### Reaching a target density in ScNi (CsCl type) by adjusting the biaxial strain in the (001) plane

Using r2SCAN in VASP, we look for the biaxial strain in the (001) plane that brings the density of ScNi (CsCl type) to 5.608 g/cm³, with a tolerance of 0.020 g/cm³. The available settings are limited to -3, -1.5, 0, +1.5 and +3 %.

The first calculation is done at 0 %. It comes out at 5.504 g/cm³. Our current value is too low, and stretching a crystal usually lowers its density. The search therefore moves to −3 %, which gives 5.690 g/cm³.

The last two runs, joined by a straight line, put the target at roughly −1.7 %. At −1.5 %, the closest setting to that, the result is 5.597 g/cm³. The result falls within the tolerance, so the search is finished after three runs.